### Screening of crystals of space group R3m that contain chlorine for a target effective hole mass

Among 9 crystals of space group R3m that contain chlorine, a crystal with an effective hole mass of 1.77 mₑ within 0.04 mₑ is sought. The candidates are calculated one after another with PBEsol in GPAW 26.7.0. As a starting point, the band gap of each candidate, as determined in earlier calculations, is shown below.

| candidate | band gap (eV) |
|---|---|
| Cs2TiBr3Cl3 | 1.638 |
| Cs4NaLiGa2Cl12 | 3.150 |
| Rb2TeBr3Cl3 | 2.119 |
| K2TeBr3Cl3 | 2.051 |
| CsLuBr2Cl2 | 4.181 |
| Na2TeBr3Cl3 | 2.002 |
| Cs2TeBr3Cl3 | 2.221 |
| AlCuAsCl | 0.982 |
| Cs2Tl2I3Cl3 | 0.535 |

Among crystals of space group R3m that contain chlorine, a larger band gap has been found in earlier results to go mostly with a larger effective hole mass, and the selection was guided accordingly.

The first crystal examined is Na2TeBr3Cl3, and its effective hole mass is 1.49 mₑ.

This result is too low, so a crystal with a larger band gap is taken next: Cs2TeBr3Cl3, with a band gap of 2.221 eV. It gives 1.70 mₑ.

The value is too low, and Cs4NaLiGa2Cl12, having a larger band gap of 3.150 eV, is therefore examined. It gives 1.76 mₑ.

This crystal is therefore the one that was sought, and the search was concluded after three runs.